## Which of the crystals with the rutile structure has the mean nearest-neighbour distance we want

So we have 13 crystals with the rutile structure to pick from. Target mean nearest-neighbour distance: 1.5408 Å, tolerance 0.0200 Å. Calculations are LDA in VASP, one crystal at a time.

The table lists the mean atomic mass for each candidate. We have those numbers already.

| candidate | mean atomic mass (u) |
|---|---|
| ZrO2 | 41 |
| CeO2 | 57 |
| SiO2 | 20 |
| TiO2 | 27 |
| WO2 | 72 |
| SnO2 | 50 |
| MgC2 | 16 |
| HfO2 | 70 |
| RuSe2 | 86 |
| OsO2 | 74 |
| IrO2 | 75 |
| NiCl2 | 43 |
| Hf2N | 124 |

In crystals with the rutile structure, earlier results link the two. A higher mean atomic mass mostly means a larger mean nearest-neighbour distance. We let that steer the choice.

Start with WO2. It comes out at 1.9575 Å. Above target. Next is MgC2, whose mean atomic mass is lower, at 16 u. We get 1.5397 Å. So this is the crystal we were looking for.